### Crystals that contain cadmium: locating a crystal with a chosen elastic constant C11

The goal is an elastic constant C11 of 220 GPa, within 6 GPa. We test 15 crystals that contain cadmium one by one, using MACE-MPA-0+D3(BJ) in MACE 0.3.16.

The table lists the mean nearest-neighbour distance of each candidate, taken from earlier calculations.

| candidate | structure | mean nearest-neighbour distance (Å) |
|---|---|---|
| CdO | wurtzite | 2.207 |
| ZnCd4TeSe4 | R3m | 2.620 |
| In3TlCdAs4Se | R3m | 2.641 |
| Sc2CdSnO6 | P-6m2 | 2.062 |
| In2Tl2CdAs4Se | R3m | 2.657 |
| Sc4ZnCdO8 | F-43m | 2.082 |
| MgZnCdTe3 | P3m1 | 2.731 |
| MgZn3CdSe5 | R3m | 2.490 |
| Al2CdSnO6 | P-3m1 | 1.927 |
| CdSe | wurtzite | 2.657 |
| Mg2Cd4Te3Se3 | P3m1 | 2.681 |
| Mg3Zn2CdTe6 | P3m1 | 2.725 |
| Zn5CdSe2S4 | P3m1 | 2.359 |
| Zn2Cd2TeSe2S | P3m1 | 2.508 |
| CdTe | P3_221 | 2.851 |

Earlier results for crystals that contain cadmium show that a larger mean nearest-neighbour distance mostly goes with a lower elastic constant C11. This guides the choice.

For Al2CdSnO6, the first candidate, the elastic constant C11 is 254 GPa.

This is too high, so a crystal with a larger mean nearest-neighbour distance is next: Sc4ZnCdO8, with 2.082 Å. It gives 207 GPa.

A straight line through the last two results puts the target at a mean nearest-neighbour distance of about 2.039 Å. Of the remaining candidates, Sc2CdSnO6 comes nearest, at 2.062 Å. It gives 216 GPa.

The tolerance is met. The search is complete after three runs.